We want to find the strain along [111] under uniaxial stress at which the mean nearest-neighbour distance of CaO (rock salt) reaches 2.385 Å, within 0.001 Å. To answer this, we run calculations with PET-MAD-S 1.6+D3(BJ) in UPET. The calculations are possible at -1.6, -0.8, 0, +0.8 and +1.6 % and at no other setting.

At 0 %, our first run yields 2.388 Å. The current value is too high, and stretching a crystal usually moves its atoms apart. The next setting is therefore -0.8 %. It returns 2.385 Å. This lies within the tolerance of the target, so the search ends after two runs.